**Mean nearest-neighbour distance among crystals of space group Cmcm**

Problem: which of 10 crystals of space group Cmcm has a mean nearest-neighbour distance of 3.2892 Å, to within 0.0600 Å? We calculate the mean nearest-neighbour distance with AM05 in SIESTA, one candidate at a time.

As a guide we use the mean atomic mass, known for all candidates and listed below.

| candidate | mean atomic mass (u) |
|---|---|
| LiTa2O5 | 56.10 |
| CsPbI3 | 144.16 |
| RbBF4 | 28.71 |
| SrTlI3 | 134.54 |
| NiCu2Sn | 76.12 |
| SrScCuS3 | 48.72 |
| TlCu2Br3 | 95.20 |
| ScCu | 54.25 |
| Na2SeO4 | 26.99 |
| LiNb2O5 | 34.09 |

Among crystals of space group Cmcm, a higher mean atomic mass has so far mostly gone with a larger mean nearest-neighbour distance. This guides the choice of the next candidate. Starting with LiNb2O5, we find a mean nearest-neighbour distance of 1.9194 Å. The result is below target, so SrTlI3, with a higher mean atomic mass of 134.54 u, is next. It gives 3.2778 Å. So this is the crystal we were looking for.